We search 14 crystals that contain hafnium for a band gap of 2.81 eV, within 0.20 eV, and calculate the band gap for one candidate at a time with PBEsol in Quantum ESPRESSO 7.5. The crystal structures come from an earlier relaxation with PBE.

For every candidate, the mean atomic mass is already known. The table shows these values.

```
candidate,structure,mean atomic mass (u)
Hf3GeO8,P-43m,61.3
HfMoN2,P-3m1,75.6
HfIrSi2,Pmn2_1,106.7
Sr2HfRuO6,P4/mbm,55.1
KLaHf2O6,Pmm2,63.1
ZrHfO4,P-4m2,55.6
Sr2HfTiO6,Amm2,49.8
KScHf2O6,Amm2,53.7
HfO2,fluorite,70.2
MgHfAl2O6,Imm2,35.3
HfTiN2,P4/mmm,63.6
ZrHf3N2,Immm,109.1
HfSi3O8,P2,32.6
HfSiC2,P6_3mc,57.6
```

The choice follows a trend from earlier results. In crystals that contain hafnium, the band gap is mostly smaller when the mean atomic mass is higher.

1. We start with MgHfAl2O6, whose band gap comes out at 3.92 eV.
2. This is above the target, so we pick a crystal with a higher mean atomic mass next: Sr2HfTiO6, with a mean atomic mass of 49.8 u. It gives 2.75 eV.

The search stops here, after two runs, because this crystal meets the target closely enough.